# Selecting among crystals of space group I-42m by formation energy

Using LDA in SIESTA, the formation energy was computed candidate by candidate to find, among 13 crystals of space group I-42m, one at -0.523 eV/atom within 0.050 eV/atom. Earlier calculations had provided the mean nearest-neighbour distance for every candidate, as summarised in the following table.

| candidate | mean nearest-neighbour distance (Å) |
|---|---|
| Cu3PS4 | 2.15 |
| Pd4SeO3 | 2.08 |
| In4GeBi2Te | 2.71 |
| Cs2RbTaSe8 | 2.67 |
| AlAgHg2Te4 | 2.68 |
| Au2HgSiTe4 | 2.62 |
| Zn2GaAgTe4 | 2.62 |
| Cd4TeSeS2 | 2.56 |
| Cu2HgSiTe4 | 2.58 |
| KMg2GaS4 | 2.41 |
| Cs2RbTaS8 | 2.41 |
| Pd4Se3O | 2.21 |
| Cs2RbTaO8 | 1.86 |

For crystals of space group I-42m, earlier results indicated that the formation energy was mostly higher when the mean nearest-neighbour distance was larger. The choice of candidates followed this trend.

For AlAgHg2Te4, calculated first, the formation energy came out as -0.194 eV/atom. To lower the result, we selected Cu2HgSiTe4, whose mean nearest-neighbour distance of 2.58 Å was smaller, and obtained 0.015 eV/atom. The result for Cu2HgSiTe4 moved away from the target, contrary to the rule of thumb, so the mean nearest-neighbour distance did not determine the outcome alone. The search continued. To lower the result, we selected KMg2GaS4, whose mean nearest-neighbour distance of 2.41 Å was smaller, and obtained -1.326 eV/atom. Drawing a straight line through the last two results gave an estimated mean nearest-neighbour distance of about 2.51 Å. The closest remaining candidate was Cd4TeSeS2, with 2.56 Å, which gave -0.531 eV/atom. The result met the target of -0.523 eV/atom within the tolerance, and this crystal was taken as the one sought.